**Searching among crystals that contain iridium for a target maximum zone-centre phonon frequency without LO shift**

Which of 13 crystals that contain iridium has a maximum zone-centre phonon frequency without LO shift of 219.3 cm⁻¹, within 6.0 cm⁻¹? To find out, the maximum zone-centre phonon frequency without LO shift was calculated for one candidate after another with PBEsol in VASP. The mean nearest-neighbour distance of each candidate is already known from earlier calculations and is listed in the table below.

```
candidate,structure,mean nearest-neighbour distance (Å)
TiIr,Pmma,2.65
CuPt4Ir,I422,2.55
Ga2IrRu,Heusler,2.60
IrMoSi,half-Heusler,2.51
AlCuAgIr,P3m1,2.56
NbRhIr2,P4/mmm,2.73
Nb3Ir,Pm-3n,2.63
NiIrSi,half-Heusler,2.38
Zr4CoIr3Sb4,P-43m,2.66
NbAlIr2,P4/mmm,2.63
NiIr2Ru,P3m1,2.56
IrMo,Pmma,2.70
ZrZnIr2,Heusler,2.72
```

Earlier results for crystals that contain iridium show that those with a larger mean nearest-neighbour distance mostly have a lower maximum zone-centre phonon frequency without LO shift, and this was used to guide the choice of candidates. The search started with IrMoSi, giving a maximum zone-centre phonon frequency without LO shift of 296.3 cm⁻¹. Since the result is too high, I moved to TiIr, whose mean nearest-neighbour distance is larger at 2.65 Å, and this gives 268.9 cm⁻¹. As this is too high, a crystal with a larger mean nearest-neighbour distance was needed, and NbRhIr2, at 2.73 Å, gives 207.3 cm⁻¹. The last two results give a linear estimate of about 2.71 Å for the mean nearest-neighbour distance. Among those left, IrMo comes nearest at 2.70 Å, and its result is 227.2 cm⁻¹. Based on a straight line through the last two results, the mean nearest-neighbour distance needed is about 2.71 Å. The closest remaining candidate is ZrZnIr2 (2.72 Å), giving 217.9 cm⁻¹. This is close enough to 219.3 cm⁻¹ to meet the tolerance, so this crystal is the one that was wanted.